Finding a crystal with a wanted band gap among crystals that contain germanium

Among 14 crystals that contain germanium, I looked for one with a band gap of 4.90 eV, within 0.20 eV, calculating the band gap with mBJ in VASP 6.6.1 for one candidate at a time. Before these calculations, the structures were relaxed with PBE.

The table below lists the mean atomic mass of each candidate, which was known beforehand:

| candidate | mean atomic mass (u) |
|---|---|
| GeSe (R3m) | 75.80 |
| HfTi2GeO8 (P422) | 39.57 |
| GeSnS2 (R-3m) | 63.86 |
| TiCd2GeO6 (R3) | 44.13 |
| SiGeO4 (P-42_1m) | 27.45 |
| In2Ge2O7 (C2/m) | 44.26 |
| Si7Ge (Cmm2) | 33.65 |
| SiGe3O8 (C2/m) | 31.16 |
| SiGe (Pnma) | 50.36 |
| Ge2PbTe3 (P-3m1) | 122.54 |
| Si3Ge4Sn (Amm2) | 61.69 |
| Si3Ge5 (Cm) | 55.93 |
| Si7Ge (P-43m) | 33.65 |
| Si5GeN8 (I-4) | 23.22 |

Earlier results for crystals that contain germanium show that those with a higher mean atomic mass mostly have a smaller band gap. I used this to guide the choice of candidates.

Starting with SiGeO4, I obtained a band gap of 4.36 eV. The result being too low, the next candidate was Si5GeN8, which has a lower mean atomic mass (23.22 u). It gave 4.81 eV. That result identifies the crystal I was looking for, and no further candidates were examined.